This memo reports a search among 9 crystals of space group P2/m for one with a band gap of 0.318 eV, to within 0.040 eV. Candidates are calculated one after another with revPBE using Quantum ESPRESSO. All geometries come from an earlier relaxation with PBEsol. For guidance, the table gives the already known mean atomic mass of every candidate.

| candidate | mean atomic mass (u) |
|---|---|
| Si5Ge | 35.51 |
| ScInCu2O4 | 43.86 |
| YScGaInN4 | 46.80 |
| HfTi7N8 | 39.10 |
| AlInCu2O4 | 41.61 |
| Si5Sn | 43.19 |
| ZrTi7N8 | 33.65 |
| GaInCu2O4 | 46.95 |
| Ti7MoN8 | 33.94 |

For crystals of space group P2/m, earlier results link a higher mean atomic mass to a larger band gap in most cases. The choice of candidates follows that trend. Run 1: Ti7MoN8, with 0.000 eV. Since the result falls short, HfTi7N8 is chosen for its higher mean atomic mass of 39.10 u. Result: 0.000 eV. With the result too low, the search moves to Si5Sn, whose mean atomic mass is 43.19 u, a higher value. It yields 0.000 eV. Next, YScGaInN4, picked for its higher mean atomic mass of 46.80 u because the last value was too low. It returns 0.296 eV. Target of 0.318 eV met. This crystal is the one the search was after.